## Biaxial strain in the (100) plane required for a given density of HfSnO4 (Cmmm)

For HfSnO4 (Cmmm), the biaxial strain in the (100) plane is varied until the density equals 7.779 g/cm³ within 0.010 g/cm³. Each run uses PET-OMat-S in UPET. Runs are possible only at the following settings: -0.8, 0, +0.8 and +1.6 %.

At 0 %, the first calculation yields 7.882 g/cm³. The current value is too high. Since stretching a crystal usually lowers its density, the next run moves to +1.6 %, which gives 7.686 g/cm³. By a linear estimate through the last two points, the target lies at about +0.84 %. The next run uses +0.8 % and yields 7.783 g/cm³. The result matches 7.779 g/cm³ within the tolerance. The search ends here.